**Matching a required formation energy within a set of crystals of space group P6/mmm**

The objective was a formation energy of −0.700 eV/atom, within 0.030 eV/atom, from one of 9 crystals of space group P6/mmm. Candidates were calculated one after another in Quantum ESPRESSO with PW91. Previously calculated volumes per atom of the candidates are listed below.

```
candidate,volume per atom (Å³)
BaSb2,36.78
BaAu2,28.96
LaGa2,24.07
LaRu2,22.86
BaSi2,25.50
BaC2,12.66
LaPd2,22.91
LaCu2,20.82
BaAs2,29.04
```

The candidates were ordered using a trend found in earlier results for crystals of space group P6/mmm: those with a larger volume per atom mostly had a lower formation energy.

LaCu2 was calculated first. Its formation energy came out at −0.245 eV/atom.

To bring the value down, a larger volume per atom was needed. LaGa2, at 24.07 Å³, was calculated and returned −0.705 eV/atom.

LaGa2 gave −0.705 eV/atom and met the target. The search was closed after two runs.